Goal: a volume per atom of 11.15 Å³ for HfNbCN (R3m), within 0.02 Å³, set by strain along [1-100] under uniaxial stress. All runs are LDA calculations in VASP 6.6.1. Only the following settings are available for runs: -3, -1.5, 0, +1.5 and +3 %.

The search begins at 0 %, with a result of 11.08 Å³. Stretching a crystal usually gives it more volume. As the value is too low, +1.5 % is the next setting to try. It gives 11.16 Å³. With this result inside the tolerance, the search ends. It took two runs. The interpolated setting for exactly 11.15 Å³ is about +1.31 %.